Using VASP 6.6.1 with SCAN, I went through 8 crystals that contain phosphorus one at a time to find one with a band gap of 2.9 eV, within 0.1 eV. All structures come from an earlier relaxation with PBEsol. The mean atomic mass is already known for each candidate:

| candidate | structure | mean atomic mass (u) |
|---|---|---|
| Rb2Ti2Ag2PN3 | Fmm2 | 56 |
| Ga5In2Sb5P2 | Cm | 89 |
| SiP2O7 | P2_1/c | 20 |
| Al2Ga4Sb3P3 | Pm | 66 |
| Al5As4P | Imm2 | 47 |
| InB2PN2 | Cm | 33 |
| AlGaAsP | Pm | 51 |
| In7As2P3N2 | Imm2 | 77 |

For crystals that contain phosphorus, previous results show the band gap is mostly smaller where the mean atomic mass is higher. We use this to pick the next candidate.

1. Starting with Rb2Ti2Ag2PN3, the calculated band gap is 0.6 eV.
2. The result is below the target, so the next candidate should have a lower mean atomic mass. InB2PN2 has 33 u and comes out at 0.9 eV.
3. Too low. Going to a lower mean atomic mass, I picked SiP2O7 (20 u), which gives 6.0 eV.

Nothing found after three runs. The goal was 2.9 eV, and the results point to a mean atomic mass somewhere between 20 u and 33 u. No candidate left to try sits in that range. The nearest value came from InB2PN2, with 0.9 eV.